Among 11 crystals of three elements, we search for one whose effective hole mass equals 1.544 mₑ to within 0.100 mₑ. Each candidate is calculated in turn with SCAN in VASP. Each candidate's minimum direct gap is known from earlier calculations. These values are shown below.

```json
[
  {"candidate": "GaBN2 (R3m)", "minimum direct gap (eV)": 3.7},
  {"candidate": "LuSbO4 (P2_12_12)", "minimum direct gap (eV)": 2.3},
  {"candidate": "CsClO3 (R3m)", "minimum direct gap (eV)": 5.9},
  {"candidate": "Al4SbAs3 (P-43m)", "minimum direct gap (eV)": 1.0},
  {"candidate": "Cs2PtCl6 (Fm-3m)", "minimum direct gap (eV)": 2.4},
  {"candidate": "In2AsP (Pmn2_1)", "minimum direct gap (eV)": 0.4},
  {"candidate": "ScAlN2 (P4/mmm)", "minimum direct gap (eV)": 1.1},
  {"candidate": "Sr2HfO4 (I4/mmm)", "minimum direct gap (eV)": 4.4},
  {"candidate": "KAlF4 (I-4m2)", "minimum direct gap (eV)": 7.5},
  {"candidate": "Sn2SO5 (C2/m)", "minimum direct gap (eV)": 3.1},
  {"candidate": "VAuO3 (R-3)", "minimum direct gap (eV)": 0.6}
]
```

Within crystals of three elements, earlier results link a larger minimum direct gap to a larger effective hole mass in most cases, which offers a guide for the search.

The search starts with In2AsP, whose effective hole mass is found to be 0.092 mₑ. This is too low, so a crystal with a larger minimum direct gap is chosen next: Sn2SO5, with a minimum direct gap of 3.1 eV. It gives 1.317 mₑ. Fitting a straight line to the last two results places the target at a minimum direct gap of about 3.6 eV. Among those left, GaBN2 with 3.7 eV comes closest, and the calculation returns 0.558 mₑ. The value for GaBN2 went away from the target rather than toward it. Clearly the minimum direct gap is not the whole story, and the search continues. Being below the target, this result leads us to CsClO3, which has a larger minimum direct gap of 5.9 eV. The calculation returns 3.081 mₑ. From a linear estimate based on the last two results, the target should lie at a minimum direct gap near 4.6 eV. The nearest remaining candidate, Sr2HfO4 at 4.4 eV, gives 1.513 mₑ. This crystal is therefore the one being looked for, and the search stops.